## Search for a prescribed effective electron mass among crystals that contain silver

The target is an effective electron mass of 0.15 mₑ within 0.02 mₑ. Candidates are 14 crystals that contain silver, calculated successively with PBE in GPAW. Earlier calculations give the minimum direct gap of each candidate:

```
candidate,structure,minimum direct gap (eV)
NaAgCl2,P4/mmm,3.23
Al2CuAgO4,P-6m2,1.83
Cu3AgSO,R3m,1.06
KTaAg2S4,I-42m,1.25
Ag2PbO2,C2/c,1.64
CuAgBr2,P3m1,0.38
Ag3BrCl2,P-6m2,0.71
Na3Ag3Au2Se4,Cm,0.70
InAgPCl,P3m1,0.82
Rb5AgSe3,P-62m,0.95
RbAgIBr,R3m,2.17
ZnAg2SiSe4,I-4,0.76
YAgF4,R-3m,2.43
NbAg3S4,P-43m,1.95
```

Guided by earlier results, in which crystals that contain silver with a larger minimum direct gap mostly show a larger effective electron mass, the search proceeds accordingly.

The first candidate, RbAgIBr, gives 0.28 mₑ. This is too high, so a crystal with a smaller minimum direct gap follows: Al2CuAgO4 (1.83 eV), giving 0.65 mₑ. The result of Al2CuAgO4 moved away from the target, against the rule of thumb, so the minimum direct gap is not all that counts. The search continues. Since the value lies above the target, we turn to Na3Ag3Au2Se4, whose minimum direct gap is smaller at 0.70 eV. It gives 0.45 mₑ. The value is too high. CuAgBr2, with a smaller minimum direct gap (0.38 eV), gives 0.14 mₑ. This crystal is the one sought, and the search ends.